The task is to find the thickness of a film with (110) faces that brings the ionisation energy of AlSb (zinc blende) to 5.173 eV, within 0.010 eV. Each run is a calculation with HSE06@PBE in GPAW. The geometries used here come from an earlier relaxation with PBE. The calculations are limited to the settings 4.4, 8.8, 13.2 and 17.6 Å.

Start with a run at 4.4 Å. This gives 5.472 eV. The first setting lies at the end of the range. Its value is too high. So the search continues on the one side that is left, with 13.2 Å. This gives 5.139 eV.

The target is enclosed by the runs at 4.4 Å and 13.2 Å. A run at 8.8 Å, inside this range, gives 5.175 eV. This lies within the tolerance, so we are done.